Among 9 crystals that contain beryllium, we want one whose band gap comes to 0.94 eV, within 0.07 eV. The calculations use PBE in FLEUR, one candidate at a time. Before these calculations, the crystal structures had been relaxed with a different method, PBEsol.

The table below lists the mean atomic mass of each candidate, which we already know.

\begin{tabular}{lrr}
\hline
candidate & structure & mean atomic mass (u) \\
\hline
Be4Te3Se & P-43m & 62.2 \\
BeCd3Se2S2 & P3m1 & 71.0 \\
Zn3BeS4 & P3m1 & 41.7 \\
BeHgS2 & R3m & 68.4 \\
Zn6BeHgS8 & P3m1 & 53.6 \\
BeAgSb & P6\_3mc & 79.5 \\
ZnBeS2 & R3m & 34.6 \\
ZnBe2CdO4 & Pm & 32.5 \\
BeHgS2 & P6\_3mc & 68.4 \\
\hline
\end{tabular}

We can use a trend seen in earlier results for crystals that contain beryllium. Those with a higher mean atomic mass mostly have a smaller band gap, which tells us where to look. The first candidate is Zn3BeS4, which gives 2.68 eV. We are above the target, which points to a higher mean atomic mass. The next candidate is BeCd3Se2S2, with a mean atomic mass of 71.0 u, and it gives 0.97 eV. This is the one we were after, with the target of 0.94 eV met, and the search ends after two runs.